I want to find the biaxial strain in the (100) plane at which SiO2 (I-42d) has a volume per atom of 14.19 Å³, within 0.08 Å³. For this I use PET-MAD-S 1.6 in UPET. I can only run the calculation at -2.4, -1.2, 0, +1.2 and +2.4 %, so I will restrict the search to these settings.

My first calculation is at 0 %. It gives 14.92 Å³. I have a value that is too high. Because stretching a crystal usually gives it more volume, the next setting to try is -1.2 %, and it yields 14.54 Å³.

From a straight line through the two latest points I estimate about -2.3 %. So I run at -2.4 %, the nearest setting available, and find 14.17 Å³. This is near enough to 14.19 Å³, and the search is finished.